Finding the biaxial strain in the (0001) plane that gives TaSi5C6 (P3m1) a chosen volume per atom

The aim is to find the biaxial strain in the (0001) plane at which TaSi5C6 (P3m1) has a volume per atom of 11.31 Å³, within 0.03 Å³. The runs were made with PET-OMat-S in UPET 0.3.1. Only the settings 0, +1, +2 and +3 % are available for runs.

The search starts at 0 %, with a result of 11.12 Å³.

It is known that stretching a crystal usually gives it more volume. As the value obtained so far is too low, the search moves to +2 %, and the result there is 11.50 Å³.

A linear estimate from the last two results places the target near +1.0 %, so the next run is at +1 %, the closest setting. It gives 11.31 Å³.

This meets the target of 11.31 Å³ within the tolerance, and no further runs are needed.